At what pressure does the lattice parameter c of Sc2GeTe3Se (Imm2) reach 11.55 Å, within 0.01 Å? We answer this with calculations using PBE in VASP. Only the following settings are available for runs: 0, 0.5, 1 and 1.5 GPa.

The run at 0 GPa comes first and gives 11.69 Å. Because pressure usually shortens the lattice parameters, a result that is too high points toward 0.5 GPa. Running at 0.5 GPa, we obtain 11.64 Å.

Drawing a straight line through the last two results, we expect the target near 1.40 GPa. We run at 1.5 GPa, the closest setting available, and obtain 11.55 Å. We have reached the target of 11.55 Å within the tolerance, which ends the search.